### The hunt for a set surface energy among films with (11-20) faces

Which of 8 films with (11-20) faces has a surface energy of 1.35 J/m², within 0.04 J/m²? Calculations with PET-OMat-S in UPET, one candidate at a time, can find out.

For every candidate, the mean nearest-neighbour distance is known from previous calculations:

| candidate | crystal structure | film | mean nearest-neighbour distance (Å) |
|---|---|---|---|
| Al3SbAs2(11-20) | P3m1 | 6.2 Å | 2.50 |
| Al3GaBiAs3(11-20) | R3m | 10.3 Å | 2.51 |
| MgCdS2(11-20) | R3m | 8.1 Å | 2.44 |
| AuSnBi(11-20) | P3m1 | 6.3 Å | 2.84 |
| GaN(11-20) | R-3m | 7.9 Å | 1.71 |
| Cd2SeS(11-20) | R-3m | 7.8 Å | 2.60 |
| Mg4TeS3(11-20) | P3m1 | 8.3 Å | 2.45 |
| Fe2Ni2AsP(11-20) | R-3m | 3.7 Å | 2.25 |

A useful pattern holds for films with (11-20) faces in earlier results: a larger mean nearest-neighbour distance mostly comes with a lower surface energy.

A calculation for Mg4TeS3(11-20) opens the search and yields 0.36 J/m². Since the value is below the target, GaN(11-20) follows, its mean nearest-neighbour distance of 1.71 Å being smaller. It returns 1.40 J/m². Too high, then. Next is Fe2Ni2AsP(11-20), whose mean nearest-neighbour distance of 2.25 Å is larger, and it yields 1.34 J/m². This is the crystal the search was looking for, found after three runs.